This search asks which of 8 crystals of space group P-3m1 reaches an elastic constant C11 of 512.0 GPa, with a tolerance of 20.0 GPa. The calculations use RPBE in SIESTA 5.4.2 and treat the candidates one by one. Before we start, it helps to look at what earlier calculations tell us. The following table gives the volume per atom for each candidate.

```
candidate  volume per atom (Å³)
HfMoN2                     11.2
ScGaCu2O4                  12.7
CdPb2Se3                   29.3
GaInCu2O4                  13.4
CdPb2S3                    26.0
Lu2Mg9Sc                   24.7
CdPb2Te3                   34.7
TiMoN2                     10.1
```

Earlier results for crystals of space group P-3m1 show that those with a larger volume per atom mostly have a lower elastic constant C11, and we can use this to guide our choice.

1. The first candidate is CdPb2S3, and the calculation gives an elastic constant C11 of 80.8 GPa.
2. This is too low, so we next try a crystal with a smaller volume per atom: TiMoN2, whose volume per atom is 10.1 Å³. It gives 499.4 GPa.

So this is the crystal we were looking for, with a result close enough to 512.0 GPa. The search took two runs.